Here the aim is to adjust the biaxial strain in the (100) plane until the density of SiS2 (Ibam) comes within 0.01 g/cm³ of 2.20 g/cm³. Each run is a calculation with PBE+D3(BJ) in Quantum ESPRESSO. It should be kept in mind that runs are possible at -2.4, -1.2, 0, +1.2 and +2.4 % and at no other settings.

To begin with, we try 0 %, and the result is 2.16 g/cm³. The current value is too low. From physics we expect the following: stretching a crystal usually lowers its density. Following this, we continue with -2.4 % and obtain 2.24 g/cm³.

The last two runs define a straight line, which crosses the target at approximately -1.2 %. At the nearest available setting, -1.2 %, we obtain 2.20 g/cm³. Since this value is close enough to the target of 2.20 g/cm³, the search is complete. It took three runs.